### Finding the biaxial strain in the (010) plane that gives TiAl2NiCu4 (Pmmm) the wanted density

Goal: find the biaxial strain in the (010) plane at which the density of TiAl2NiCu4 (Pmmm) reaches 6.72 g/cm³, within 0.01 g/cm³. Calculations with HSE06 in the unnamed plane-wave code answer this. Possible settings: -2, -1, 0, +1 and +2 % only.

The first run, at +2 %, gives 6.51 g/cm³. Current result too low, and stretching a crystal usually lowers its density, so the search moves to 0 %. Result: 6.65 g/cm³. A straight line through the last two runs reaches the target at about -1.0 %. The nearest available setting is -1 %, which gives 6.72 g/cm³. This is within the tolerance, so the search ends.

Full run list, in order:

| strain (%) | density (g/cm³) |
|---|---|
| 2 | 6.51 |
| 0 | 6.65 |
| -1 | 6.72 |